The question here is at which biaxial strain in the (0001) plane the band gap of GeTe (R3m) reaches 0.698 eV, within 0.020 eV. We answer it with r2SCAN calculations in VASP 6.6.1. Keep in mind that calculations can be run only at -2, -1, 0, +1 and +2 %, so the answer has to be one of these settings.

We start at −2 % and obtain 0.405 eV. Because the first run already sat at the end of the range and came out too low, every remaining setting lies on one side of it. We therefore continued with −1 % and obtained 0.510 eV. Drawing a straight line through the last two results, we expect the target at about +0.8 %. The nearest setting we can use is +1 %, and it gives 0.651 eV. From the last two runs, a linear estimate gives about +1.7 %. At +2 %, the nearest available setting, the result is 0.710 eV. Since this is within the tolerance, we stop here.